Which of 13 crystals of space group I-42d has a bulk modulus of 75.7 GPa, within 4.0 GPa? Runs with PET-OMAD-S in UPET test one candidate at a time.

Known values of mean nearest-neighbour distance from earlier calculations are given in the table for each candidate.

| candidate | mean nearest-neighbour distance (Å) |
|---|---|
| ZnBi2S4 | 2.461 |
| ZnSnAs2 | 2.494 |
| InCuSe2 | 2.449 |
| MgHgTe2 | 2.795 |
| CdSnAs2 | 2.628 |
| CuBTe2 | 2.349 |
| ZnSiP2 | 2.278 |
| NaInS2 | 2.539 |
| CuInS2 | 2.333 |
| CO2 | 1.394 |
| AlAgSe2 | 2.455 |
| TaSiC2 | 1.950 |
| CuSbN2 | 2.041 |

Earlier data on crystals of space group I-42d: mean nearest-neighbour distance and bulk modulus mostly move in opposite directions. So a larger mean nearest-neighbour distance points to a lower bulk modulus. This guides the selection.

Start with InCuSe2. The run gives 60.2 GPa. The last result is too low, so the search moves to a smaller mean nearest-neighbour distance. CuInS2 (2.333 Å) gives 72.5 GPa. It meets the target of 75.7 GPa within the tolerance. The search stops after two runs.